For BN (zinc blende), the biaxial strain in the (001) plane is varied until the minimum direct gap comes within 0.001 eV of 9.179 eV. All runs use revTPSS in VASP. The choice of setting is limited to -4.5, -3, -1.5 and 0 %.

Starting at 0 % gives a value of 9.203 eV. The first run sat at the edge of the available settings. It came out too high. Settings on only one side are left to try. The run with −3 % gives 9.177 eV. The results at −3 % and 0 % bracket the target. −1.5 % lies between them and is tried next. The result is 9.179 eV. This lies close enough to the target of 9.179 eV. The search stops after three runs.

Each run from the text above appears in the following table. Rows follow the order of the runs.

```
strain (%)  minimum direct gap (eV)
0                             9.203
−3                            9.177
−1.5                          9.179
```